For TaNbO5 (Pm), the aim is a minimum direct gap of 3.089 eV, within 0.010 eV, and the quantity to be varied is the strain along [100] under uniaxial stress. The calculations were carried out at the LAK level in VASP. The crystal structures had previously been relaxed with PBEsol. Calculations are, however, available only at -1, 0, +1 and +2 %, so the answer must be drawn from these settings alone.

We begin at 0 %, which gives 3.022 eV. The result lies below the target, but one run cannot indicate the direction to move. A second run at +2 % gives 3.223 eV. A linear estimate from the last two points places the target near +0.7 %, so the next run is at +1 %, the closest setting available. It gives 3.095 eV. With the target met to within the tolerance, nothing further is required.